Using PBEsol in VASP, I searched 10 crystals of four elements for a formation energy of −0.59 eV/atom, within 0.10 eV/atom, one calculation at a time. For each candidate, the volume per atom is known from earlier calculations. Here are the values.

| candidate | volume per atom (Å³) |
|---|---|
| Al2Ga2AsP3 (R3m) | 20.9 |
| HfTiMoN3 (P3m1) | 10.2 |
| Al4CoNi2Ir (Pmmm) | 12.1 |
| TiNbAl5Cu (P4/mmm) | 15.3 |
| Pd3IrSi3Ge (Pm) | 14.8 |
| Y2TiSiO7 (Cm) | 13.7 |
| Sr3HfTi2O9 (P4/mmm) | 12.5 |
| RbScRu2O6 (I-42m) | 11.5 |
| NaLaTi2O6 (I-42m) | 11.4 |
| SrAg4SbAs (R3m) | 21.3 |

Among crystals of four elements, earlier results suggest that a larger volume per atom mostly goes with a higher formation energy. That gave me a way to choose.

I began with HfTiMoN3 and got −1.40 eV/atom. That is too low, so next comes a crystal with a larger volume per atom: Sr3HfTi2O9, with 12.5 Å³. It gives −3.33 eV/atom. That step with Sr3HfTi2O9 took me further from the target, which shows that the volume per atom is not everything. The search goes on. Since the value is too low, I chose Al2Ga2AsP3, with a volume per atom of 20.9 Å³, which is larger. The result is −0.46 eV/atom. The result is above the target, so I picked TiNbAl5Cu, whose volume per atom is smaller at 15.3 Å³. It gives −0.27 eV/atom. The rule of thumb failed for TiNbAl5Cu, whose result moved away from the target. So the volume per atom is only part of the picture, and I continued. Since the value is too high, I chose Pd3IrSi3Ge, with a volume per atom of 14.8 Å³, which is smaller. The result is −0.61 eV/atom. So this is the crystal the search was meant to find.